Target lattice parameter c of CuAg3Br2Cl2 (R-3m) and the corresponding pressure

Calculations with PBE in Quantum ESPRESSO were used to find the pressure at which CuAg3Br2Cl2 (R-3m) attains a lattice parameter c of 38.8741 Å, within 0.0300 Å. Only the values 0, 1, 2, 3 and 4 GPa can be sampled in the calculations.

The search was begun at 2 GPa, where 39.0192 Å was obtained.

The result up to this point was too high. This, together with the fact that pressure usually shortens the lattice parameters, led to 4 GPa being calculated next, and 38.7586 Å was obtained.

According to a straight line through the two latest results, the target lies at about 3.1 GPa. At 3 GPa, the nearest possible setting, 38.8944 Å was obtained.

This result is within the tolerance, so the search was concluded.